This search looks for the strain along [0001] under uniaxial stress giving AlPd6BBi (P-6) a mean nearest-neighbour distance of 2.4049 Å, with a tolerance of 0.0006 Å. Each run is a PBEsol calculation in CP2K. For reference, the available settings are -3.6, -2.4, -1.2 and 0 %, and no others.

A first calculation at 0 % comes out at 2.4158 Å. Current result too high. Physically, stretching a crystal usually moves its atoms apart. That points towards −1.2 %, which returns 2.4116 Å. A straight line through the last two runs reaches the target at about −3.1 %. The nearest setting available is −3.6 %, which gives 2.4046 Å. That is near enough to 2.4049 Å. Search finished after three runs.